**The ionisation energy across films that contain indium: locating a target value**

Sequential PBE+D3(BJ) calculations in CP2K are used to identify, among 9 films that contain indium, a crystal with an ionisation energy of 5.288 eV within 0.080 eV. Earlier calculations give the band gap of each candidate:

| candidate | crystal structure | film | band gap (eV) |
|---|---|---|---|
| AlGa2In3As3P3(10-10) | P31m | 6.2 Å | 0.94 |
| InN(11-20) | wurtzite | 3.6 Å | 1.09 |
| In2Si2O7(110) | C2/m | 15.4 Å | 2.12 |
| InAs(110) | zinc blende | 10.8 Å | 0.60 |
| In2O3(0001) | R-3c | 9.7 Å | 1.29 |
| AlGaInSb3(11-20) | P3m1 | 4.4 Å | 1.10 |
| AlInO3(100) | C2/m | 12.8 Å | 2.38 |
| InP(110) | zinc blende | 8.4 Å | 1.26 |
| In5SbAs2P2(100) | Imm2 | 6.6 Å | 0.54 |

Candidates are ordered using a trend found earlier for films that contain indium, in which a larger band gap mostly goes with a higher ionisation energy. For InAs(110), the first candidate, the calculated ionisation energy is 4.832 eV. The result is too low. Next is a crystal with a larger band gap: AlGa2In3As3P3(10-10), with 0.94 eV. It gives 5.246 eV. As this result lies within tolerance of the target value, this crystal is the one sought.